### Looking among crystals that contain tungsten for a given density of states near the Fermi level

The question is which of 11 crystals that contain tungsten has a density of states near the Fermi level of 0.40 states/eV per atom, within 0.03 states/eV per atom. We calculate the density of states near the Fermi level one candidate at a time, with revPBE in GPAW 26.7.0. The structures used here were not relaxed with the same method. They had been relaxed earlier with PBE.

We already know the mean atomic mass of all candidates, as follows.

| candidate | mean atomic mass (u) |
|---|---|
| AlPtW6 (Pm-3) | 166 |
| HfTaW (Imma) | 181 |
| WO2 (rutile) | 72 |
| HfW2N3 (P-3m1) | 98 |
| HfWTe8 (P422) | 138 |
| WMoSb2 (P-6m2) | 131 |
| PtW3 (P2/m) | 187 |
| HfVW (Imma) | 138 |
| MnWO4 (Cmmm) | 50 |
| WSiGe (I4mm) | 95 |
| TaWC2 (R-3m) | 97 |

Earlier results for crystals that contain tungsten show that those with a higher mean atomic mass mostly have a higher density of states near the Fermi level, and this guides the choice.

The search begins with WO2, whose density of states near the Fermi level turns out to be 0.31 states/eV per atom. Since the value is too low, we pick a candidate with a higher mean atomic mass. That is WSiGe, at 95 u, which yields 0.17 states/eV per atom. WSiGe did not behave as the rule of thumb predicts, since its result moved away from the target. So the mean atomic mass is not everything, and we continue. We are below the target, so we move to a higher mean atomic mass and take WMoSb2 (131 u). The result is 0.52 states/eV per atom. Since the value is too high, we pick a candidate with a lower mean atomic mass. That is HfW2N3, at 98 u, which yields 0.41 states/eV per atom. That matches the target of 0.40 states/eV per atom, so this crystal is the one sought.